At which strain along [110] under uniaxial stress does the uniaxial stress of BaO2 (I4/mmm) reach 1.641 GPa, within 0.200 GPa? This is answered with HSE06 calculations in VASP. Only the following settings can be run: -1.5, -0.75, +0.75 and +1.5 %.

We start at +0.75 % and obtain 0.860 GPa.
The value so far is too low. Since more stretching needs more tensile stress, the next setting should lie on the side that corrects this, so the next run uses +1.5 %. It gives 1.651 GPa.
Since this lies within the tolerance, the setting is accepted and the search ends.
An interpolation of the runs gives about +1.491 % for exactly 1.641 GPa.